### Finding a target Young's modulus among crystals of two elements

The aim is to find, among 8 crystals of two elements, one with a Young's modulus of 46.42 GPa, to within 10.00 GPa. Candidates are calculated one after another with SevenNet-0, using SevenNet.

The table below collects the mean nearest-neighbour distance for every candidate, as found in earlier calculations.

```json
[
  {"candidate": "TaC", "structure": "WC type", "mean nearest-neighbour distance (Å)": 2.2764},
  {"candidate": "Ta7In", "structure": "Im-3m", "mean nearest-neighbour distance (Å)": 2.8887},
  {"candidate": "Co3Rh", "structure": "Cmc2_1", "mean nearest-neighbour distance (Å)": 2.4966},
  {"candidate": "W5Mo3", "structure": "P2", "mean nearest-neighbour distance (Å)": 2.7029},
  {"candidate": "CoGe2", "structure": "fluorite", "mean nearest-neighbour distance (Å)": 2.4570},
  {"candidate": "Hf2Co", "structure": "I4/mcm", "mean nearest-neighbour distance (Å)": 2.6963},
  {"candidate": "SnO2", "structure": "I4_1/amd", "mean nearest-neighbour distance (Å)": 2.0873},
  {"candidate": "NbC", "structure": "rock salt", "mean nearest-neighbour distance (Å)": 2.2523}
]
```

Earlier results for crystals of two elements show that those with a larger mean nearest-neighbour distance mostly have a lower Young's modulus. This guides the choice of the next candidate. For W5Mo3, the first candidate, the result is 71.05 GPa. Since the value lies above the target, we take Ta7In, whose mean nearest-neighbour distance is larger at 2.8887 Å. Its result is 47.88 GPa. Since this lies within the tolerance, the search ends with this crystal.